The aim of this series is to determine at which biaxial strain in the (001) plane the volume per atom of LiIn2CuSe4 (I-4) reaches 25.968 Å³, within 0.020 Å³. Calculations with PET-OMat-S in UPET are used to answer this. It should be noted that results can be obtained only at -1.5, -1, -0.5 and 0 %.

The initial run was made at 0 % and produced 26.072 Å³. The value obtained so far is too high. Since stretching a crystal usually gives it more volume, the next run was made at -1 %, which gives 25.855 Å³.

A linear estimate from the last two results places the target at about -0.48 %. The run was made at -0.5 %, the closest setting available, and yielded 25.966 Å³. The tolerance is met, and the search is accordingly closed.